Finding the thickness of a film with (11-20) faces that gives Zn2CdHgS4 (P3m1) a target band gap

Here we search for the thickness of a film with (11-20) faces that brings the band gap of Zn2CdHgS4 (P3m1) to 1.672 eV within 0.030 eV, using PBE in GPAW. We can only run the calculation at the following settings: 4, 6, 8 and 10 Å.

At 6 Å, the starting point, the result is 1.936 eV. Since the result is too high and one run gives no direction, we add a run at 8 Å. It gives 1.690 eV. Since this lies within the tolerance, we stop here.